Tuning the density of CdF2 (fluorite) by biaxial strain in the (001) plane

At which biaxial strain in the (001) plane does the density of CdF2 (fluorite) equal 6.13 g/cm³, within 0.01 g/cm³? The question is answered by PBE calculations in SIESTA. The admissible settings for a run are limited to 0, +0.75, +1.5 and +2.25 %.

The search begins at 0 %, where the result is 6.20 g/cm³.

At this stage the result was too high. It is known that stretching a crystal usually lowers its density. Accordingly, the search moved to +0.75 %, where the calculated value was 6.14 g/cm³.

This result lies within the tolerance, and the search ended.